### Volume per atom of Cs (bcc) and the biaxial strain in the (111) plane required for a given value

The volume per atom of Cs (bcc) is to be brought to 104.76 Å³, within 0.40 Å³, by adjusting the biaxial strain in the (111) plane. Each run is a PBEsol calculation in GPAW 26.7.0. Runs can be performed only at -3, -1.5, 0, +1.5 and +3 %.

At 0 %, the starting point, the result is 108.33 Å³. The last value was too high, and stretching a crystal usually gives it more volume. Accordingly, -1.5 % is tried next and yields 106.67 Å³. A linear estimate from the last two results places the target near -3.2 %. The closest setting that can be used is -3 %, which yields 104.79 Å³. This falls within the tolerance of the target, so the search ends.